TaNbCN (P3m1): volume per atom against strain along [1-100] under uniaxial stress

Target: a volume per atom of 11.242 Å³ for TaNbCN (P3m1), within 0.005 Å³. The strain along [1-100] under uniaxial stress is varied in PBE runs with VASP 6.6.1. Settings are limited to -0.5, 0, +0.5 and +1 %.

Starting at -0.5 % gives 11.214 Å³. Stretching a crystal usually gives it more volume. With the current value too low, the next setting is +0.5 %, which yields 11.276 Å³. From the last two runs, a straight line points to about -0.05 %. Running at the nearest setting, 0 %, gives 11.245 Å³. The target, 11.242 Å³, is reached within tolerance, so the search ends here after three runs.

The table lists every run from this page in the order it was made.

```
strain (%),volume per atom (Å³)
-0.5,11.214
0.5,11.276
0,11.245
```